In this example we ask which of 11 crystals of two elements has a mean nearest-neighbour distance of 1.6534 Å, within 0.0400 Å. The mean nearest-neighbour distance is calculated for one candidate at a time, using PBEsol in VASP. We already know the mean atomic mass of all candidates. It is listed below.

```
candidate           mean atomic mass (u)
YC2 (I4/mmm)                          38
CdSb (P4/mmm)                        117
NbO2 (C2/m)                           42
YFe5 (P6/mmm)                         61
WGe (Pmma)                           128
In5Ag9 (P3m1)                        110
HfS2 (fluorite)                       81
CsSi (Cmcm)                           80
ZrPt3 (Cu3Au type)                   169
PtSi (Pnma)                          112
ZnCu5 (P-3m1)                         64
```

Earlier results for crystals of two elements show that those with a higher mean atomic mass mostly have a larger mean nearest-neighbour distance. We use this trend to guide our choice.

1. For the first run we choose NbO2, and obtain 1.9259 Å.
2. The result exceeds the target. Following the rule of thumb, we move to a lower mean atomic mass and calculate YC2, whose mean atomic mass is 38 u. The result is 1.6761 Å.

This crystal meets the target within the tolerance, which concludes the search.